The following runs, performed with MACE-MPA-0 in MACE, seek the share of Ni replaced by Pt that brings the longitudinal speed of sound of ScNi5 (P6/mmm) to 4.14 km/s, with a tolerance of 0.03 km/s. Calculations are available only at the following settings: 20, 60, 80 and 100 %.

The first run, at 60 %, gives 4.42 km/s.

The result lies above the target. To establish the direction of the trend, a second run is performed at 100 %, with the result 4.13 km/s.

This value meets the target of 4.14 km/s within the tolerance, which concludes the search.